The aim here is to find the biaxial strain in the (001) plane that gives GeO2 (rutile) a density of 6.378 g/cm³, within 0.010 g/cm³. All runs use LDA, in Quantum ESPRESSO. Values can be obtained at -0.8, 0, +0.8 and +1.6 %, but not in between.

The search starts at +0.8 %. This gives 6.281 g/cm³. The next run uses 0 % and gives 6.351 g/cm³. This choice follows from the last result, which was too low, and from the fact that stretching a crystal usually lowers its density. The result moved the right way, not far enough. The search goes on to -0.8 %, which gives 6.420 g/cm³. No setting meets the target of 6.378 g/cm³. It lies between the results for -0.8 % and 0 %, which are neighbours. Both miss the tolerance. The nearest result is 6.351 g/cm³, from 0 %. Linear interpolation puts the target at about -0.31 %.